At which share of O replaced by S does the volume per atom of NaTaO3 (cubic perovskite) reach 18.62 Å³, within 0.50 Å³? Calculations with SevenNet-l3i5 in SevenNet 0.13.0 answer this. The available settings are limited to 0, 66.7, 83.3 and 100 %.

Starting at 0 % gives 12.64 Å³. The result of the first run, made at an end of the range, is too low. Only settings on one side are left, and 66.7 % comes next, giving 18.69 Å³. That is close enough to the target, so the search stops here.